Finding the biaxial strain in the (001) plane at which KNbO3 (cubic perovskite) reaches a target mean nearest-neighbour distance

Question: at which biaxial strain in the (001) plane does the mean nearest-neighbour distance of KNbO3 (cubic perovskite) reach 2.178 Å, within 0.001 Å? Calculations with PBE in Quantum ESPRESSO 7.5 answer it. Runs are possible only at 0, +1, +2 and +3 %.

The first try uses +2 % and yields 2.192 Å. The current result is too high. It is known that stretching a crystal usually moves its atoms apart. This points to +1 %, which gives 2.185 Å. A straight line through the last two runs reaches the target near 0.0 %. The nearest available setting is 0 %, which gives 2.178 Å. The result is close enough to the target of 2.178 Å. The search stops here.